Here we search for the pressure that gives In (I4/mmm) a product of resistivity and mean free path of 6.692 ×10⁻¹⁶ Ω m², within 0.010 ×10⁻¹⁶ Ω m². Each run is a calculation with PBEsol in FLEUR. For this question, the runs are limited to 0, 0.5, 1 and 2 GPa. Other settings cannot be computed here.

The first run, at 1 GPa, gives 6.796 ×10⁻¹⁶ Ω m². The result is too high, but a single run does not show which way to move. A second run at 2 GPa gives 6.692 ×10⁻¹⁶ Ω m². This falls within the tolerance, so the search is finished.